At which pressure does the lattice parameter a of ZnCd4HgS6 (Cm) reach 18.00 Å, within 0.02 Å? This is determined by calculations with PBE in VASP. Runs are possible only at the following settings: 0, 1, 2, 3 and 4 GPa.

At 0 GPa, 18.10 Å is obtained.
Result so far: too high. It is known that pressure usually shortens the lattice parameters. Accordingly, 2 GPa was run next and gave 17.91 Å.
The linear estimate is about 1.1 GPa. Nearest setting: 1 GPa. Result: 18.00 Å.
This meets the target of 18.00 Å within the tolerance. No further runs were made.